We ask at which biaxial strain in the (0001) plane the mean nearest-neighbour distance of Si4GeSn2 (R3m) reaches 2.479 Å, within 0.001 Å, and answer this with calculations using PBE in VASP. Only the settings -0.5, 0, +0.5 and +1 % enter the calculations, so the answer must come from among them.

A first run at 0 % returns 2.475 Å. The search now has a value that is too low. Because stretching a crystal usually moves its atoms apart, it turns to +1 %, and this run produces 2.483 Å. The linear estimate from the last two runs points to about +0.50 %. We run the nearest available setting, +0.5 %, and obtain 2.479 Å. This is within the tolerance of the target value, so the search ends.